We look for the share of Ti replaced by Pd that brings the gap between filled and empty levels of TiO2 (I4_1/amd) to 3.219 eV, allowing a deviation of 0.007 eV. Each run uses G0W0@r2SCAN in VASP 6.6.1. The crystal structures were relaxed beforehand with HSE06. We are restricted to runs at 0, 5.56, 10 and 25 %.

A first run is made at 5.56 %, and it gives 3.235 eV. Too high so far. To learn which way the value moves, we make a second run at 25 %, which gives 2.518 eV. The target is bracketed by the runs at 5.56 % and 25 %. We therefore calculate at 10 %, between these settings, and get 3.218 eV. That result is close enough to 3.219 eV, and the search stops after three runs. The exact value of 3.219 eV would lie at about 9.74 %, by interpolation between the runs.